For Fe7Ni (Im-3m), the strain along [110] under uniaxial stress required for a volume per atom of 11.82 Å³ within 0.01 Å³ is located by successive EAM runs in LAMMPS. Calculations are available only at the following settings: -3, -1.5, 0, +1.5 and +3 %.

The search starts at −3 %, giving 11.57 Å³. It is known that stretching a crystal usually gives it more volume. As the value so far is too low, the search moves to −1.5 %, which gives 11.64 Å³.

A linear fit to the two most recent results places the target near +2.4 %. At +3 %, the nearest setting available, the result is 11.85 Å³. The target lies between the results at −1.5 % and +3 %. The intermediate setting +1.5 % gives 11.78 Å³. The search terminates with no qualifying setting. Between the neighbouring settings +1.5 % and +3 % the result crosses the target of 11.82 Å³, but both values miss it by more than the tolerance. +3 % comes closest with 11.85 Å³, and linear interpolation locates the target at roughly +2.4 %.

The following table gives each run described above, in the order in which it was made.

```json
[
  {"strain (%)": -3, "volume per atom (Å³)": 11.57},
  {"strain (%)": -1.5, "volume per atom (Å³)": 11.64},
  {"strain (%)": 3, "volume per atom (Å³)": 11.85},
  {"strain (%)": 1.5, "volume per atom (Å³)": 11.78}
]
```